Adjusting biaxial strain in the (11-20) plane to bring Sr3ZrTi2O9 (P-3m1) to a target strain normal to the plane

Target for Sr3ZrTi2O9 (P-3m1): a strain normal to the plane of -0.996 %, within 0.100 %. I vary the biaxial strain in the (11-20) plane and calculate each setting with rigid-ion Morse in LAMMPS 22 Jul 2025. Runs are possible at -1.5, -0.75, +0.75 and +1.5 % only, so I have to work with those points.

At -1.5 % the first run gives 1.111 %. The last result is too high, and a crystal that is stretched in a plane usually gets thinner across it. I therefore chose -0.75 % as the next setting. Result: 0.545 %.

Drawing a straight line through the last two results, I expect the target near +1.29 %. I run the closest setting, +1.5 %, and get -1.030 %. Close enough to -0.996 %. I stop the search after three runs.